**Searching among crystals of two elements for a given longitudinal speed of sound**

Which of 8 crystals of two elements has a longitudinal speed of sound of 3.1 km/s, within 0.1 km/s? The longitudinal speed of sound is calculated with SevenNet-0 in SevenNet, one candidate at a time.

For all candidates the mean atomic mass is known beforehand:

| candidate | mean atomic mass (u) |
|---|---|
| KPb2 (cubic Laves) | 151 |
| Ni2O3 (R-3c) | 33 |
| Ti3Mo2 (R-3m) | 67 |
| GdAg (CsCl type) | 133 |
| PbSe (rock salt) | 143 |
| NiAu3 (Cu3Au type) | 162 |
| CoCu (P2/m) | 61 |
| Nb2Se5 (I4/mmm) | 83 |

In earlier results for crystals of two elements, mean atomic mass and longitudinal speed of sound mostly move in opposite directions, a higher mean atomic mass coming with lower values of longitudinal speed of sound. The next candidate is chosen accordingly.

First comes Nb2Se5, which gives 4.5 km/s. This is more than the target, which points toward a higher mean atomic mass. GdAg, with 133 u, gives 3.1 km/s. This is the crystal that was looked for, and the search ends.